Screening crystals of two elements for a target maximum zone-centre phonon frequency without LO shift

The task is to find, among 13 crystals of two elements, one with a maximum zone-centre phonon frequency without LO shift of 772 cm⁻¹ to within 20 cm⁻¹. I run revTPSS in VASP 6.6.1 for one candidate after another.

Earlier calculations provide the volume per atom for all candidates, as follows.

```
candidate	structure	volume per atom (Å³)
BaF2	fluorite	20.2
GePb	zinc blende	32.3
NbMo	CsCl type	16.5
AlRu	CsCl type	13.3
BeNi	CsCl type	8.6
AlN	wurtzite	10.5
TiBe	CsCl type	12.4
BaO	rock salt	21.8
SiGe	zinc blende	21.5
PdPt	P4/mmm	14.8
LuTe	rock salt	26.8
MgO	rock salt	9.4
AlN	NiAs type	8.5
```

The choice follows what earlier results show for crystals of two elements, namely that the maximum zone-centre phonon frequency without LO shift tends to fall as the volume per atom rises.

My first run is for NbMo, and the result is 263 cm⁻¹. The result is below the target. Next is AlN (NiAs type), with a smaller volume per atom of 8.5 Å³, which gives 783 cm⁻¹. This is the crystal I was looking for, so the search ends here.